The objective is to find, among 11 crystals that contain germanium, a crystal whose isotopically pure lattice thermal conductivity at 300 K is 56 W/(m K) within 3 W/(m K). Each candidate is calculated separately with PET-OMAD-S in UPET 0.3.1.

Earlier calculations provide the transverse speed of sound for each candidate. These values are given in the following table.

```
candidate         transverse speed of sound (km/s)
MgGa2GeN4 (I-4)                                4.2
GeTe (R3m)                                     2.1
Si7Ge (Amm2)                                   4.2
Si9Ge (Imm2)                                   4.3
Ge11Pb3 (R3m)                                  1.9
CdGeAs2 (I-42d)                                2.2
GeO2 (I-42d)                                   2.4
GeSe (R3m)                                     2.1
SiGe2 (I4_1/amd)                               3.1
Si9Ge (I-4)                                    4.3
Si7GeC8 (F-43m)                                6.9
```

Among crystals that contain germanium, a higher transverse speed of sound has in earlier results mostly gone with a higher isotopically pure lattice thermal conductivity at 300 K. The choice of candidates is guided accordingly.

For CdGeAs2, the first candidate, the calculated isotopically pure lattice thermal conductivity at 300 K is 6 W/(m K). Since the result falls short of the target, the next candidate should have a higher transverse speed of sound. This is SiGe2 (3.1 km/s), which gives 55 W/(m K). This crystal meets the target of 56 W/(m K) within the tolerance and is the one sought.